# Selection of a crystal by substitution energy among point defects in crystals that contain titanium

Among 9 point defects in crystals that contain titanium, one with a substitution energy of 1.7 eV (tolerance 0.1 eV) is sought. Each candidate is calculated in turn at the MACE-MPA-0 level in MACE 0.3.16.

Values of change in volume per atom for each candidate, from earlier calculations, are listed below.

| candidate | crystal structure | defect | change in volume (%) |
|---|---|---|---|
| KLaTi2O6 | Pmm2 | N-doped, cell of 40 atoms | 0.090 |
| La2Ti2O7 | Cmc2_1 | Ce-doped, cell of 44 atoms | -0.194 |
| HfTiSi2Ge2 | F222 | Mn-doped, cell of 36 atoms | -0.306 |
| Ti4C3N | Pm-3m | P-doped, cell of 32 atoms | 2.476 |
| ZrTi2Pb3O9 | Cmm2 | Ta-doped, cell of 30 atoms | -3.555 |
| Ti2MoSi2 | P4/mbm | Cr-doped, cell of 30 atoms | -0.083 |
| TiNb2N3 | Cmcm | Hf-doped, cell of 24 atoms | 1.721 |
| TiCdAg2O4 | P-3m1 | Ta-doped, cell of 32 atoms | 1.752 |
| TiAl3 | I4/mmm | Na-doped, cell of 32 atoms | 1.745 |

In earlier results for point defects in crystals that contain titanium, change in volume per atom and substitution energy mostly increase together. Candidates are chosen accordingly. First run: P-doped Ti4C3N, with a substitution energy of 2.5 eV. Above target. Next is Hf-doped TiNb2N3, with a smaller change in volume per atom (1.721 %). Result: 0.0 eV. Fitting a straight line to the last two points, the target corresponds to a change in volume per atom near 2.234 %. Ta-doped TiCdAg2O4, at 1.752 %, is the nearest candidate left and yields 1.7 eV. The crystal therefore matches the target, and no further candidates are needed.